We search 9 crystals of two elements for one with a density of 13.3 g/cm³, within 0.2 g/cm³, and calculate the density with PBE in the unnamed code for one candidate at a time.

For every candidate, the mean atomic mass is known in advance. The table lists it.

| candidate | mean atomic mass (u) |
|---|---|
| MgSe (WC type) | 51.64 |
| CoSi2 (I4/mmm) | 38.37 |
| Mo2S (P6/mmm) | 74.65 |
| MgBe (P4mm) | 16.66 |
| ScAl4 (I4/m) | 30.58 |
| CdS (NiAs type) | 72.23 |
| W3Se2 (P-3m1) | 141.89 |
| Cs2In (R-3m) | 126.88 |
| AlO4 (P-43m) | 18.20 |

Earlier results for crystals of two elements show that those with a higher mean atomic mass mostly have a higher density, and this guides the choice.

First we calculate CoSi2 and obtain 5.3 g/cm³. Too low. We therefore turn to Cs2In, whose mean atomic mass is higher at 126.88 u, and obtain 2.7 g/cm³. The result for Cs2In moves away from the target, against the rule of thumb, so mean atomic mass does not decide everything. We continue the search. We are below the target and move to a higher mean atomic mass: W3Se2, at 141.89 u, yields 13.2 g/cm³. This crystal is the one the search looks for, so it ends here.